### Finding the biaxial strain in the (001) plane that gives Ba2TiSnO6 (Fm-3m) the volume per atom I want

The aim is to locate the biaxial strain in the (001) plane for which the volume per atom of Ba2TiSnO6 (Fm-3m) comes to 13.010 Å³ within 0.020 Å³, using PBEsol in VASP 6.6.1. Keep in mind that the available settings are limited to -2.25, -1.5, -0.75 and 0 %.

At 0 %, the first result is 13.258 Å³. The value so far is too high, and since stretching a crystal usually gives it more volume, the next setting to try is -1.5 %, which gives 12.999 Å³. The result is within the tolerance, which ends the search after two runs.